**Crystals of space group I-42m that contain selenium: identification of a crystal with a specified band gap**

Calculations with PBE in the unnamed plane-wave code were performed for one candidate at a time, to identify which of 13 crystals of space group I-42m that contain selenium has a band gap of 1.91 eV within 0.10 eV.

The table below lists the volume per atom of each candidate as known from earlier calculations.

```
candidate   volume per atom (Å³)
CdHg3Se4                    30.4
Zn4Se3S                     22.7
MgCd3Se4                    29.0
Zn4SeO3                     14.5
Cd3HgSe4                    30.0
Zn3BeSe4                    21.8
RbAg2SnSe4                  29.3
Be3CdSe4                    20.0
Cu2ZnSnSe4                  23.9
ZnBe3Se4                    18.8
Zn4SeS3                     21.0
Cd4Se3S                     28.8
Cd4SeS3                     26.9
```

For crystals of space group I-42m that contain selenium, earlier results indicate that the band gap tends to be smaller when the volume per atom is larger. This was used to select the next candidate.

For Zn3BeSe4, the first candidate, the calculated band gap is 1.75 eV.

The value lies below the target. Zn4SeS3, whose volume per atom is smaller at 21.0 Å³, was calculated next and gives 1.76 eV.

To raise the result, a candidate with a smaller volume per atom was selected: Be3CdSe4, with 20.0 Å³. It gives 2.61 eV.

The search was stopped after three runs. According to the results so far and the rule used to select candidates, the sought crystal should have a volume per atom in the range 20.0 Å³ to 21.0 Å³. No untried candidate lies in this range, and the closest value obtained was 1.76 eV, for Zn4SeS3.